Among 11 crystals with the fluorite structure, a crystal with a Fermi velocity of 3.2 ×10⁵ m/s, within 0.3 ×10⁵ m/s, was sought. Candidates were calculated one after another using LDA in GPAW. Values of volume per atom for each candidate, taken from earlier calculations, were as follows.

```
candidate  volume per atom (Å³)
CrH2                      5.373
PdSi2                    15.621
CoCu2                    12.777
SiGe2                    18.727
AuSn2                    24.108
PtSn2                    21.787
ScH2                      8.534
CoMo2                    14.819
LuH2                      9.857
NbH2                      7.510
IrO2                      9.485
```

For crystals with the fluorite structure, earlier results indicated that Fermi velocity mostly rose with volume per atom, with a larger volume per atom giving a higher Fermi velocity. Candidates were chosen accordingly.

AuSn2 was calculated first and gave 9.7 ×10⁵ m/s. To bring the value down toward the target, CoCu2 was taken next for its smaller volume per atom of 12.777 Å³. The result was 1.4 ×10⁵ m/s. A straight line through the last two results put the target at a volume per atom of about 15.234 Å³. Of the remaining candidates, PdSi2 came nearest, with 15.621 Å³, and it gave 7.7 ×10⁵ m/s. A straight line through the last two results gave about 13.590 Å³ for the volume per atom at the target. The candidate left closest to this was CoMo2, at 14.819 Å³, and it gave 3.4 ×10⁵ m/s. This crystal met the tolerance, and the search ended with it. In total, four runs were made.